# What strain along [110] under uniaxial stress gives In2Au (antifluorite) the uniaxial stress we want?

The question here is which strain along [110] under uniaxial stress brings the uniaxial stress of In2Au (antifluorite) to 1.40 GPa, within 0.10 GPa. We answer it with PBEsol calculations in the unnamed code. Results can be obtained for -2, -1, +1 and +2 % and nothing in between.

We start at −1 % and get −0.62 GPa.

The value so far is too low. Since more stretching needs more tensile stress, the next setting to try is +1 %, which gives 0.67 GPa.

The last two runs, joined by a straight line, reach the target at roughly +2.1 %. So the next run is at +2 %, the nearest setting available, giving 1.36 GPa.

This is close enough to the target of 1.40 GPa, and the search stops.